### Crystals that contain hydrogen with a prescribed density

The target is a density of 6.468 g/cm³, within 0.200 g/cm³, among 9 crystals that contain hydrogen. Each candidate is calculated in turn with PET-OMat-S, using UPET. For every candidate the mean atomic mass is already available:

| candidate | structure | mean atomic mass (u) |
|---|---|---|
| CeH3O3 | P6_3/m | 27 |
| SbTe3H | R-3 | 101 |
| CaHF | P4_222 | 20 |
| Na2SbH2Cl | Pm | 34 |
| NaCuH2S2 | Pccm | 25 |
| CoHS2 | Cmcm | 31 |
| AsTe3H | R-3 | 92 |
| PTe3H | R-3 | 83 |
| Ti4HCl | P2/m | 38 |

The choice is guided by earlier results for crystals that contain hydrogen: those with a higher mean atomic mass mostly have a higher density.

The search opens with Na2SbH2Cl, whose density comes out as 2.436 g/cm³. Since the result falls short of the target, SbTe3H follows, its mean atomic mass being higher at 101 u. The result is 6.385 g/cm³. The search ends here, since this crystal meets the target of 6.468 g/cm³.